Determination of the strain along [1-100] under uniaxial stress at which Mn3Ir (P6_3/mmc) attains a given mean nearest-neighbour distance

The mean nearest-neighbour distance of Mn3Ir (P6_3/mmc) is to be brought to 2.456 Å, with a tolerance of 0.001 Å, by varying the strain along [1-100] under uniaxial stress. All values are obtained from PBE calculations in the unnamed plane-wave code. It is assumed that runs are possible at -2.25, -1.5, -0.75 and 0 % and at no other settings.

The search is begun at 0 %, where 2.461 Å is found. The next setting is fixed by the observation that stretching a crystal usually moves its atoms apart. As the present value is too high, the run is made at -1.5 %. It gives 2.450 Å. A straight line through the last two runs reaches the target at about -0.68 %. The nearest available setting is -0.75 %, which gives 2.456 Å. The target of 2.456 Å is thus met within the tolerance, and the search is complete after three runs.